This search varies the biaxial strain in the (001) plane for Ca2ZnN2 (I4/mmm) until its maximum zone-centre phonon frequency without LO shift comes within 0.50 cm⁻¹ of 685.97 cm⁻¹. Each run uses PBEsol in VASP 6.6.1. Runs are possible only at 0, +0.8, +1.6 and +2.4 %.

At 0 %, the first result is 679.16 cm⁻¹. The first run uses the setting at one end of the range and gives a value that is too low. Only settings on one side remain, so +1.6 % comes next. It gives 686.13 cm⁻¹.

This lies within the tolerance, so the search ends after two runs. By interpolation between the runs, exactly 685.97 cm⁻¹ would lie near +1.563 %.